Target: a lattice parameter c of 19.833 Å (tolerance 0.030 Å) for CaZnTeSe (R3m), adjusted through the pressure. Method: PBEsol, VASP. Calculations are available only at 0, 1.5, 3 and 6 GPa.

The initial calculation at 0 GPa yields 20.128 Å. It is known that pressure usually shortens the lattice parameters. As the value so far is too high, the next run used 1.5 GPa and yielded 19.962 Å. The last two results, connected by a straight line, meet the target at about 2.7 GPa. At 3 GPa, the closest available setting, the result is 19.814 Å. This is within the tolerance, and the search ends after three runs.